The question was which of 12 sheets that contain molybdenum had an electron affinity of 4.910 eV, within 0.040 eV. We calculated the electron affinity one candidate at a time, with r2SCAN+rVV10 in VASP 6.6.1. The table shows the band gap of the candidates, as found in earlier calculations.

| candidate | form | band gap (eV) |
|---|---|---|
| MoTe4Br | 2 layers | 1.16 |
| MoSe2 | 3 layers | 1.17 |
| CdMoTeO6 | 2 layers | 3.45 |
| WMoTe3Se | 2 layers | 1.18 |
| MoO3 | 3 layers | 2.27 |
| MoTe2 | 2 layers | 1.11 |
| CoMoTeO6 | single layer | 1.68 |
| ZnMoO4 | 2 layers | 3.09 |
| Hg2MoO4 | single layer | 2.70 |
| WMoTe4 | 3 layers | 1.15 |
| WMoSe4 | single layer | 1.59 |
| Mo2SeS3 | 2 layers | 1.37 |

For sheets that contain molybdenum, earlier data linked band gap and electron affinity. A larger band gap mostly came with a larger electron affinity. That guided which candidate we tried.

First came WMoTe4. Its electron affinity was 3.837 eV.

This was too low. We picked MoO3, with a larger band gap of 2.27 eV. The result was 6.615 eV.

Fitting a straight line to the last two results gave a band gap of about 1.58 eV. The next run was on WMoSe4, with 1.59 eV. The value was 3.870 eV.

From the last two results, a straight line pointed to a band gap near 1.85 eV. We took CoMoTeO6, whose band gap was 1.68 eV. It gave 4.901 eV.

This was the one. It met the target of 4.910 eV, and the search ended after four runs.